Which of 11 crystals of four elements has a volume per atom of 16.5 Å³, within 0.9 Å³? The volume per atom is calculated for one candidate at a time with PBE in VASP. The table below gives the mean atomic mass of every candidate, which is known in advance.

| candidate | structure | mean atomic mass (u) |
|---|---|---|
| Cs2Cd3As2Se | P6/mmm | 104 |
| SrCaHf2O6 | I-42m | 58 |
| Ta2NbV2C5 | Immm | 62 |
| Zr8CdCoPd2 | P4/mmm | 93 |
| Hf2TiMoN4 | P4mm | 70 |
| Ca2VMnO6 | P4/mmm | 28 |
| HfVSiGe | Pmm2 | 83 |
| HfTi3VN5 | Cm | 44 |
| CaZrIr6Si4 | P6/mmm | 116 |
| ZrHf2SiO8 | Cmm2 | 50 |
| Mg6CdTe5Se2 | R3m | 75 |

In earlier results for crystals of four elements, mean atomic mass and volume per atom have mostly risen together, a higher mean atomic mass going with a larger volume per atom. This helps decide which candidate to try.

The calculation for ZrHf2SiO8, the first candidate, gives 11.5 Å³. Since the value is too low, the search turns to a higher mean atomic mass, choosing SrCaHf2O6 (58 u). It gives 13.5 Å³. On a straight line through the two latest results, the target corresponds to a mean atomic mass near 70 u. Next is Hf2TiMoN4, the closest of those left at 70 u. It gives 10.9 Å³. Contrary to the rule of thumb, Hf2TiMoN4 took the value further from the target. The mean atomic mass is evidently not the only factor, and the search goes on. To bring the value up, a crystal with a higher mean atomic mass is chosen: HfVSiGe, at 83 u. It gives 16.0 Å³. This is the crystal the search was looking for, found after four runs.